### Locating the biaxial strain in the (110) plane at which BaFe2AsP (I4mm) reached the desired volume per atom

For BaFe2AsP (I4mm), the aim was to find the biaxial strain in the (110) plane at which the volume per atom came to 18.8 Å³, to within 0.1 Å³. This was done by calculations with PBEsol, using VASP. Only the settings -3, -1.5, 0, +1.5 and +3 % were open to calculation.

At 0 %, the first calculation yielded 18.0 Å³.
So far the result had been too low. It is known that stretching a crystal usually gives it more volume. The search therefore moved to +1.5 %, and this gave 18.4 Å³.
A straight line through the two most recent runs met the target at roughly +3.0 %. Since +3 % was the nearest available setting, it was taken next. It gave 18.8 Å³.
This was within the tolerance: +3 % gave 18.8 Å³, and the target of 18.8 Å³ was reached after three runs.